Adjustment of biaxial strain in the (001) plane toward a set volume per atom for MgTi11Si8 (P4/m)

The volume per atom of MgTi11Si8 (P4/m) was to be brought to 15.675 Å³, within 0.020 Å³, by choosing the biaxial strain in the (001) plane. Each run used PBE in GPAW 26.7.0. Runs were possible only at -1.6, -0.8, 0, +0.8 and +1.6 %.

The first run, at 0 %, gave 15.441 Å³. The last value came out too low. As stretching a crystal usually gives it more volume, the appropriate side was clear, and +0.8 % produced 15.563 Å³. A straight line through the last two runs reached the target at about +1.53 %. The nearest available setting, +1.6 %, gave 15.675 Å³. The tolerance was met at this point, and the search for 15.675 Å³ was complete.